The task is to pick, from 11 crystals that contain indium, one with a Young's modulus of 53.32 GPa, allowing 9.00 GPa either way. The Young's modulus of each candidate is calculated with PBEsol in Quantum ESPRESSO, one at a time. The table below lists the mean nearest-neighbour distance for each candidate, taken from earlier calculations.

```
candidate	structure	mean nearest-neighbour distance (Å)
SrIn2H2	P-3m1	2.0643
GaIn3P4	P-43m	2.4412
Y2InN3	Immm	2.3839
InB3As4	P-43m	2.1971
Sc2AlInN4	I4/mmm	2.1425
GaInP2	P3m1	2.4179
GaIn2N3	Immm	2.2043
InPd3	Cu3Au type	2.8067
GaInCdSe4	I-4	2.4806
In2Ge	antifluorite	2.9229
YInN2	I4_1/amd	2.2966
```

For crystals that contain indium, earlier results show that the mean nearest-neighbour distance and the Young's modulus mostly move in opposite directions, so that a larger mean nearest-neighbour distance goes with a lower Young's modulus. We used this trend to pick the next candidate. The first candidate is GaInP2, and its Young's modulus comes out as 100.02 GPa. We need to bring the value down, so the next crystal should have a larger mean nearest-neighbour distance. We pick GaInCdSe4 (2.4806 Å) and get 47.54 GPa. This crystal is therefore the one we set out to find, with 53.32 GPa as the target, and no further candidates needed checking.